We have 13 crystals of three elements and want one with a band gap of 0.89 eV, allowing 0.08 eV. Calculations with PBE+D3 in Quantum ESPRESSO are made for one candidate at a time.

Earlier calculations have already provided the mean nearest-neighbour distance for all candidates. They are collected in the following table.

| candidate | structure | mean nearest-neighbour distance (Å) |
|---|---|---|
| Zn3CdS4 | P-43m | 2.363 |
| ZnCd2S3 | P3m1 | 2.433 |
| Zn3CdSe4 | P-43m | 2.482 |
| GaAlN2 | P-4m2 | 1.914 |
| ZnCd2Te3 | P3m1 | 2.740 |
| Ge2CO2 | I-4m2 | 1.848 |
| BaLiF3 | cubic perovskite | 2.175 |
| Ca3PN | Pm-3m | 2.532 |
| Al4Sb3P | P-43m | 2.522 |
| GaIn2P3 | Imm2 | 2.435 |
| Zn3CdTe4 | P-43m | 2.675 |
| Zn5CdTe6 | P3m1 | 2.660 |
| Sb2TeSe2 | R3m | 2.923 |

We let earlier results for crystals of three elements guide the choice. In those, a larger mean nearest-neighbour distance mostly came with a smaller band gap.

First we calculate BaLiF3 and find 6.68 eV.

Too high, then, and so the next candidate should have a larger mean nearest-neighbour distance. We take Sb2TeSe2 (2.923 Å) and find 0.34 eV.

The last two results, joined by a straight line, reach the target at a mean nearest-neighbour distance of roughly 2.858 Å. ZnCd2Te3, with 2.740 Å, is the nearest candidate left, and its result is 0.68 eV.

A straight line through the last two results puts the target at a mean nearest-neighbour distance of about 2.627 Å. Among the crystals left, Zn5CdTe6 comes nearest, with 2.660 Å, and it gives 0.94 eV.

Zn5CdTe6 meets the target with 0.94 eV, close enough to 0.89 eV, after four runs.